Calculations with r2SCAN in VASP were used to determine the share of C replaced by N for which SiC (P6_3mc) reaches a maximum gap near the Fermi level of 2.189 eV, within 0.100 eV. Calculations are available only at 0, 2.78, 6.25 and 25 %, so the answer is limited to these settings.

A first calculation at 6.25 % yields 1.786 eV.

This is too low, and since one run does not show which way to go, we made a second run at 0 %, which gives 2.610 eV.

A linear estimate from the last two runs points to about 3.2 %. We used 2.78 %, as near to this as possible, and found 2.500 eV.

The neighbouring settings 2.78 % and 6.25 % bracket the target of 2.189 eV, but both results fall outside the tolerance, and the search stops without a match. The nearest result is 2.500 eV at 2.78 %. Joining the two results by a straight line gives about 4.3 % for the target.

The table below lists all runs described above, in the order in which they were made.

```
share replaced (%)  max. gap near the Fermi level (eV)
6.25                                             1.786
0                                                2.610
2.78                                             2.500
```